Target: a density of 5.31 g/cm³ for InCuGeSe4 (I-4), within 0.01 g/cm³. The biaxial strain in the (001) plane is varied. Runs use r2SCAN in VASP 6.6.1. Runs are available only at -2, -1, 0, +1 and +2 %.

First run: -1 %, giving 5.27 g/cm³. The value so far is too low. Since stretching a crystal usually lowers its density, the next setting is -2 %. It gives 5.31 g/cm³. This is within the tolerance. The search ends.